At which biaxial strain in the (001) plane does the density of Ni3IrSi2Ge2 (Pm) reach 8.525 g/cm³, within 0.010 g/cm³? Calculations with PBE in VASP 6.6.1 answer this. Runs are possible at 0, +1, +2 and +3 % and at no other setting.

The first run, at 0 %, gives 8.679 g/cm³.

It is known that stretching a crystal usually lowers its density. Since the value so far is too high, this points the search toward +2 %, and that setting gives 8.521 g/cm³.

This meets the target of 8.525 g/cm³ within the tolerance, and the search ends.